Step by step: choosing the biaxial strain in the (0001) plane for a wanted mean nearest-neighbour distance in HfMoN2 (P-6m2)

In this example, the question is at which biaxial strain in the (0001) plane the mean nearest-neighbour distance of HfMoN2 (P-6m2) reaches 2.1738 Å, within 0.0010 Å. To answer it, we run calculations with PBEsol in GPAW. For this question, the allowed settings are -0.75, 0, +0.75 and +1.5 %. A run at any other setting is not possible.

As a first run, we take 0 %. This gives 2.1801 Å. So far the value is too high. Since stretching a crystal usually moves its atoms apart, the next setting should lie on the side this points to, so we try -0.75 %. It gives 2.1736 Å. Since this lies within the tolerance, no further runs are needed. For a finer answer, interpolation between the runs puts exactly 2.1738 Å at roughly -0.727 %.